Calculations with PBE in the unnamed code are made for one candidate at a time to find which of 9 crystals of space group P4_2/nmc has a band gap of 2.5 eV to within 0.2 eV.

Candidates and their known mean atomic masses:

```
candidate  mean atomic mass (u)
ZrO2                      41.07
HfSe2                    112.14
HfO2                      70.16
TiO2                      26.62
Zn3P2                     51.62
SnO2                      50.24
Zn3Sb2                    87.93
HfS2                      80.87
Zn3As2                    69.20
```

In earlier results for crystals of space group P4_2/nmc, mean atomic masses and band gaps mostly moved in opposite directions: a higher mean atomic mass, a smaller band gap. This trend guides the selection here.

1. The first candidate is HfS2. Its band gap comes out as 0.7 eV.
2. Too low. Moving to a lower mean atomic mass, Zn3P2 (51.62 u) is calculated and yields 0.3 eV.
3. The value for Zn3P2 went the wrong way, which shows that mean atomic mass is not all that counts. The search proceeds. Since the result is below target, TiO2 is chosen for its lower mean atomic mass of 26.62 u. It gives 2.6 eV.

This crystal meets the target, and no further candidates need to be checked.